Si2CO6 (C2): finding the right strain along [010] under uniaxial stress for a target band gap

So for Si2CO6 (C2), we're looking for the strain along [010] under uniaxial stress where the band gap comes out at 7.14 eV, within 0.01 eV. The runs are r2SCAN, done in Quantum ESPRESSO. The geometries here were relaxed with LDA first. These calculations used them as they were. We can't pick any setting we like. We can run at -2.4, -1.2, 0, +1.2 and +2.4 %, and only there.

Let's begin at 0 %. We get 7.09 eV. We're below the target. Which way to move? One run can't say. So we try +2.4 %, and get 6.99 eV. Put a straight line through those two points. The target sits at roughly -1.2 %. We run -1.2 %, the nearest setting, and get 7.13 eV. That is inside the tolerance. We end the search after three runs.